# Finding the strain along [001] under uniaxial stress that gives ZrAl (P4/mmm) a chosen volume per atom

Calculations with vdW-DF-C09, run in SIESTA 5.4.2, can tell us at which strain along [001] under uniaxial stress the volume per atom of ZrAl (P4/mmm) comes to 18.936 Å³, within a tolerance of 0.010 Å³. The calculations can only be carried out at a fixed set of settings, namely -1.6, -0.8, 0, +0.8 and +1.6 %.

The search opens at 0 %, with a result of 18.998 Å³.

With the current result too high, physics offers a clear hint: stretching a crystal usually gives it more volume. Following that hint, the search moves to −1.6 %, which gives 18.884 Å³.

A straight line through the last two runs reaches the target at about −0.87 %. The nearest available setting is −0.8 %, which gives 18.942 Å³.

With this, the target of 18.936 Å³ is met within the tolerance, and no further runs are needed.